# Locating the biaxial strain in the (001) plane at which HfTiO4 (I-4m2) reached the desired minimum direct gap

For HfTiO4 (I-4m2), the aim was to find the biaxial strain in the (001) plane at which the minimum direct gap came to 4.04 eV, to within 0.01 eV. This was done by calculations with HSE06, using VASP. The calculations started from structures that had already been relaxed with PBEsol. Only the settings -1, 0, +1 and +2 % were open to calculation.

The search began at 0 %, where the value came out at 4.08 eV. The value was too high. Since one run alone did not indicate the direction, a second one followed at +2 %, giving 3.98 eV. A linear estimate from the last two runs placed the target near +0.8 %. The run was made at the nearest available setting, +1 %, and gave 4.02 eV. No setting met the tolerance. The target of 4.04 eV fell between the results for the adjacent settings 0 % and +1 %, of which +1 % came closer with 4.02 eV. Linear interpolation placed the target at about +0.7 %.

The following table gathers all the runs in the order in which they were made.

| strain (%) | minimum direct gap (eV) |
|---|---|
| 0 | 4.08 |
| 2 | 3.98 |
| 1 | 4.02 |